This search looks for the biaxial strain in the (001) plane at which LuVO4 (I4_1/amd) has a maximum zone-centre phonon frequency without LO shift of 903.9 cm⁻¹, within 1.0 cm⁻¹. Each run uses r2SCAN in the unnamed code. Runs are available only at 0, +0.8, +1.6 and +2.4 %.

Starting at 0 %, the calculation gives 922.5 cm⁻¹. The starting setting was the most extreme one available. Its value exceeded the target. Settings on the far side do not exist, so the search moved the other way. With +0.8 %, the value is 912.9 cm⁻¹. A straight line through the last two results meets the target near +1.55 %. The run at +1.6 % gives 904.0 cm⁻¹. No further runs are needed. The tolerance is met.